# Adjusting share of La replaced by Y to reach a chosen mean nearest-neighbour distance for LaSe (rock salt)

For LaSe (rock salt), at which share of La replaced by Y does the mean nearest-neighbour distance come to 2.958 Å within 0.008 Å? This is settled by LDA calculations in VASP. For reference, the available settings are 0, 25, 50, 75 and 100 %, and no others.

Starting at 50 %, the result is 2.914 Å. As the value is too low and a single run gives no direction, the next run is at 0 %. It comes out at 2.991 Å.

On a straight line through the last two results, the target would lie at about 21 %. The nearest setting to hand is 25 %. It gives 2.955 Å. Inside the tolerance, so no further runs are needed. Three runs in all.